The minimum direct gap of WS2 (single layer) is to reach 2.34 eV within 0.02 eV. The biaxial strain in its plane needed is found by calculations with GLLB-SC in GPAW 26.7.0. Before these calculations, all structures were relaxed with PBE. Of all settings, only 0, +0.5, +1 and +2 % can be used for runs.

At 0 % the value is 2.42 eV. The first run used the extreme setting, and its value was too high, so only settings on one side remain. Next is +1 %, giving 2.23 eV. By a straight line through the last two runs, the target lies at about +0.42 %. Run at +0.5 %, the nearest available: 2.33 eV. The search is complete after three runs, as this result lies within tolerance.